A transverse speed of sound of 1.807 km/s, within 0.200 km/s, was sought among 10 crystals of space group R-3m by calculating one candidate at a time with PET-MAD-S 1.6 in UPET 0.3.1. Each candidate's mean atomic mass, known beforehand, is shown below.

| candidate | mean atomic mass (u) |
|---|---|
| Sb | 121.76 |
| Sc3AlN4 | 27.23 |
| Zr3Ge3N8 | 43.12 |
| V2GaC | 45.90 |
| AgInTe2 | 119.47 |
| HfGe5N8 | 46.69 |
| Sc4GaN5 | 31.96 |
| ScAl2GaN4 | 28.08 |
| ZrNb3N4 | 53.25 |
| Sc3In2N5 | 43.45 |

Among crystals of space group R-3m, a higher mean atomic mass has been found in earlier results to go mostly with a lower transverse speed of sound, and the choice of candidates was guided accordingly. For Zr3Ge3N8, the first candidate, the calculation gave 3.622 km/s. The target having been exceeded, ZrNb3N4 was chosen for its higher mean atomic mass of 53.25 u. Its calculation gave 3.307 km/s. This result is too high, so a candidate with a higher mean atomic mass was taken next: AgInTe2, with a mean atomic mass of 119.47 u. It gave 1.751 km/s. Since the result corresponds to the target of 1.807 km/s, this crystal was taken as the one sought.